Tuning the mean nearest-neighbour distance of NiIrSn4 (P4/mmm) by thickness of a film with (101) faces

It is to be determined at which thickness of a film with (101) faces the mean nearest-neighbour distance of NiIrSn4 (P4/mmm) reaches 2.671 Å, within 0.001 Å. This is answered by calculations with r2SCAN in the unnamed plane-wave code. The available settings are limited to 3.6, 7.2, 10.9 and 14.5 Å, and no runs are possible at other values.

The first run is made at 14.5 Å and gives 2.686 Å.

The first run was made at the extreme setting of the range, and the value obtained there was too high. Only settings on one side remain, so 10.9 Å is run next. It gives 2.683 Å.

The value moved toward the target without reaching it. The setting is therefore advanced further, to 7.2 Å, where 2.680 Å is obtained.

Moving on in the same direction, a run at 3.6 Å is made, giving 2.671 Å.

This is within the tolerance around the target of 2.671 Å, and the search is ended after four runs.